The aim is to find the pressure at which the volume per atom of CsSnI3 (cubic perovskite) reaches 33.7 Å³, within 0.8 Å³. Calculations with LDA in the unnamed plane-wave code are used. Runs can be made at -2, 0, 0.3, 5 and 10 GPa and at no other settings.

At 0 GPa, the first run yields 43.9 Å³. The value so far is too high. Since pressure lowers the volume per atom, the next setting is 5 GPa, which gives 37.4 Å³. A straight line through the last two runs reaches the target at about 7.85 GPa. The nearest available setting, 10 GPa, gives 33.9 Å³. This lies within the tolerance, and the search is complete.